Target: a density of 8.24 g/cm³ ± 0.02 g/cm³ for CoPdO2 (R-3m). Runs with PBEsol in the unnamed plane-wave code vary the pressure until the target is met. Runs are possible only at -2, -1, 0, 0.3, 0.7, 1.5, 3, 5, 7.5 and 10 GPa.

The first try uses 5 GPa and yields 8.30 g/cm³. Because pressure raises the density, a value that is too high calls for a step toward 3 GPa. That run yields 8.23 g/cm³.

This lies within the tolerance, so the search ends after two runs. By interpolation between the runs, exactly 8.24 g/cm³ would lie near 3.286 GPa.